This search looks for the biaxial strain in the (0001) plane that gives FeCoSn2 (P6/mmm) a mean nearest-neighbour distance of 2.656 Å, within 0.002 Å. Each run is a calculation with PBE in VASP 6.6.1. Runs were possible at a fixed set of values, namely 0, +1.2, +2.4 and +3.6 %.

The search begins at 0 %, which gives 2.619 Å. The value stands too low at this point. Because stretching a crystal usually moves its atoms apart, the right move is clear. The search goes to +2.4 %. There it finds 2.647 Å. Following a straight line through the last two points leads to about +3.2 %. The nearest setting on offer is +3.6 %, and it yields 2.656 Å. It lies within the tolerance of the target. No further run is needed.